The aim is to find which of 10 crystals of two elements has a minimum direct gap of 2.0 eV, within 0.1 eV. The minimum direct gap is calculated for one candidate at a time with BLYP in Quantum ESPRESSO. The calculations use geometries relaxed earlier with PBE. The following table gives the known mean atomic mass of each candidate.

```
candidate          mean atomic mass (u)
SiC (P6_3mc)                      20.05
Si4Sn (R-3m)                      46.21
HgTe (P3_221)                    164.09
WO3 (P4/nmm)                      57.96
SiC (R3m)                         20.05
SnO2 (R32)                        50.24
SiC (zinc blende)                 20.05
ZrO2 (P4_2/nmc)                   41.07
ZrO2 (Pca2_1)                     41.07
WO3 (P4/ncc)                      57.96
```

The candidates are crystals of two elements. For such crystals of two elements, earlier results link a higher mean atomic mass with a smaller minimum direct gap in most cases. The choice relies on this link. The first candidate is SiC (R3m), with a minimum direct gap of 3.4 eV. Above target. Next is WO3 (P4/ncc), chosen for its higher mean atomic mass (57.96 u), with the result 0.8 eV. The result is too low, so the next candidate has a lower mean atomic mass: ZrO2 (P4_2/nmc), at 41.07 u. It gives 4.2 eV. On a linear estimate, the target corresponds to a mean atomic mass of about 52.00 u. Among the candidates not yet tried, SnO2 is closest with 50.24 u. Its result is 2.0 eV. This crystal is the one that was looked for, and the search ends here.